### Search among crystals that contain gallium for a given band gap

A band gap of 0.789 eV, within 0.060 eV, is the target for a search among 9 crystals that contain gallium. The calculations use LDA in the unnamed code, one candidate after another.

Each candidate's mean nearest-neighbour distance, as found in earlier calculations, appears in the table below.

\begin{tabular}{lrr}
\hline
candidate & structure & mean nearest-neighbour distance (Å) \\
\hline
GaSbP2 & P3m1 & 2.430 \\
GaNiAs & half-Heusler & 2.429 \\
Ga2AsP & F-43m & 2.362 \\
Y3GaInN5 & R3m & 2.313 \\
GaAlP2 & Cm & 2.339 \\
GaBiTeSe2 & R3m & 2.766 \\
La2GaInNi8 & P-6m2 & 2.471 \\
Ga2AgAs2 & Cmmm & 2.623 \\
GaAlP2 & P-4m2 & 2.343 \\
\hline
\end{tabular}

The search is guided by a trend seen in earlier results for crystals that contain gallium: where the mean nearest-neighbour distance is larger, the band gap is mostly smaller.

The first candidate is GaNiAs, with a band gap of 0.000 eV. The value is too low. With a smaller mean nearest-neighbour distance of 2.339 Å, GaAlP2 (Cm) is next and gives 1.506 eV. By a linear estimate, the target lies at a mean nearest-neighbour distance of about 2.382 Å. The next candidate is Ga2AsP, nearest at 2.362 Å, with a result of 1.016 eV. After three runs, no crystal has been found. The results and the guiding rule place the mean nearest-neighbour distance of the wanted crystal between 2.362 Å and 2.429 Å. None of the remaining candidates has a mean nearest-neighbour distance in this interval. The nearest value, 1.016 eV, belongs to Ga2AsP.